Problem: for Hg8Se3S5 (P3m1), which strain along [0001] under uniaxial stress brings the volume per atom to 26.72 Å³ within 0.01 Å³? Each trial is a PBEsol calculation in VASP 6.6.1. The search is restricted to -0.8, 0, +0.8 and +1.6 %, since no other settings can be run.

The first run, at +1.6 %, gives 26.95 Å³.

With the value too high and given that stretching a crystal usually gives it more volume, the search moves to +0.8 %. Result: 26.88 Å³.

By a straight line through the last two runs, the target lies at about -1.03 %. Running -0.8 %, the closest available, yields 26.72 Å³.

This matches 26.72 Å³ within the tolerance, which ends the search.